At which pressure does the melting point of PdTe2 (CdI2 type) reach 897.5 K, within 20.0 K? Calculations with r2SCAN in VASP answer this. A machine-learned potential gave a first melting point, which was then corrected to r2SCAN. Only 0, 2, 4, 6 and 8 GPa are possible as settings for the runs.

The first run, at 4 GPa, gives 1134.4 K. The result is too high, but a single run does not show the direction. The next run, at 6 GPa, gives 1176.5 K.

The value moved in the wrong direction. A run on the opposite side, at 0 GPa, gives 909.8 K. That meets the target within the tolerance, so the search finishes with three runs.